The thickness of a film with (110) faces that gives CdS (zinc blende) a chosen electron affinity

Here, rSCAN calculations in VASP 6.6.1 locate the thickness of a film with (110) faces that gives CdS (zinc blende) an electron affinity of 3.9 eV to within 0.1 eV. The calculations use crystal structures relaxed beforehand with another method, PBE. Only the settings 4.2, 8.4, 12.6 and 16.8 Å are available for this search.

A first run at 8.4 Å returns 4.3 eV. That exceeds the target. To learn which way to go, a second run at 12.6 Å follows and returns 4.5 eV. Reversing direction, the search tries 4.2 Å, which yields 3.9 eV. This result is close enough to 3.9 eV, and the search ends after three runs.